Target: a band gap of 0.401 eV, within 0.100 eV. Candidates: 8 crystals that contain scandium. I calculate them one by one with PBE, in VASP. Each candidate's mean nearest-neighbour distance, taken from earlier calculations, is shown below.

| candidate | structure | mean nearest-neighbour distance (Å) |
|---|---|---|
| Sc2SnPbO6 | R3 | 2.118 |
| GdScSb4 | Amm2 | 3.131 |
| LiScO2 | P-6m2 | 2.063 |
| ScHfTiCuO6 | R3 | 1.986 |
| BaSr3Sc2Nb2O12 | P4mm | 2.157 |
| ScGa3O6 | R3 | 1.967 |
| LiScN2O7 | C2 | 1.482 |
| ScGa3O6 | P-3m1 | 1.983 |

Earlier results for crystals that contain scandium show that those with a larger mean nearest-neighbour distance mostly have a smaller band gap. I use this to choose candidates.

ScGa3O6 (P-3m1) comes first. It gives 2.151 eV. That is above the target. Next is GdScSb4, with a larger mean nearest-neighbour distance of 3.131 Å. Result: 0.000 eV. Below target. The next choice is BaSr3Sc2Nb2O12, with a smaller mean nearest-neighbour distance of 2.157 Å, giving 0.757 eV. I made three runs in total and found nothing. Judging by those results and the search rule, the wanted mean nearest-neighbour distance lies between 2.157 Å and 3.131 Å. I have no untried candidate there. The closest I got was 0.757 eV, for BaSr3Sc2Nb2O12.